Among crystals that contain molybdenum, a crystal with a given mean nearest-neighbour distance

One at a time, 10 crystals that contain molybdenum are calculated with PBE in Quantum ESPRESSO until one shows a mean nearest-neighbour distance of 2.984 Å, within 0.020 Å. Listed below is the mean atomic mass of every candidate, which is known in advance.

| candidate | structure | mean atomic mass (u) |
|---|---|---|
| Nb3Mo2CN4 | Amm2 | 53.9 |
| TaIn6Mo | P4/mmm | 120.7 |
| Ni6WMo | P-6m2 | 79.0 |
| MnMo3 | R-3m | 85.7 |
| Ni2RhIrMo12 | Fm-3 | 97.7 |
| MgMoPb2O6 | C2/m | 63.1 |
| NbAl4Mo | F222 | 49.5 |
| Ru3Mo | Cu3Au type | 99.8 |
| MoAs | P6_3/mmc | 85.4 |
| TiNbMo2 | Imm2 | 83.2 |

For crystals that contain molybdenum, earlier results indicate that the mean nearest-neighbour distance is mostly larger where the mean atomic mass is higher. The search uses this as a guide.

First comes Ni2RhIrMo12, with a mean nearest-neighbour distance of 2.521 Å. Next, because the value is too low, comes TaIn6Mo, whose mean atomic mass of 120.7 u is higher. Its result is 2.990 Å. The crystal thus meets the target within the tolerance, and the search ended.